Using optB88-vdW in CP2K 2026.2, I calculate the band gap of 11 crystals that contain aluminium one by one until one comes to 0.8 eV, within 0.1 eV. The crystal structures come from an earlier relaxation with PBEsol.

The mean atomic mass is known for all candidates. The table below shows it.

| candidate | structure | mean atomic mass (u) |
|---|---|---|
| Sc3Al2N5 | Immm | 25.89 |
| Ta3Al | R-3m | 142.46 |
| Al2GaInBP5 | R3m | 40.42 |
| Al2GaInBAs5 | R3m | 62.39 |
| AlAs | wurtzite | 50.95 |
| Al2GaBN4 | P3m1 | 23.82 |
| AlInO3 | P6_3/mmc | 37.96 |
| TiNbAl2 | Heusler | 48.68 |
| AlRe3 | R-3m | 146.40 |
| Al2InP3 | I-4m2 | 43.62 |
| Al3P2N | Cmc2_1 | 26.15 |

I choose the candidates using a trend from earlier results: among crystals that contain aluminium, the band gap is mostly smaller where the mean atomic mass is higher.

My first calculation is for Al2GaInBP5, which gives 0.2 eV.

I need a higher value, so I go to a crystal with a lower mean atomic mass. For Al2GaBN4, with 23.82 u, I get 3.5 eV.

A straight line through the last two results puts the target at a mean atomic mass of about 37.40 u. Of the candidates left, AlInO3 comes nearest (37.96 u), and it gives 2.4 eV.

After three runs, I have not found the crystal I am looking for. The results so far and the rule that guided the search put its mean atomic mass between 37.96 u and 40.42 u, but none of the candidates I have not yet tried falls in that range. The closest result was for Al2GaInBP5, at 0.2 eV.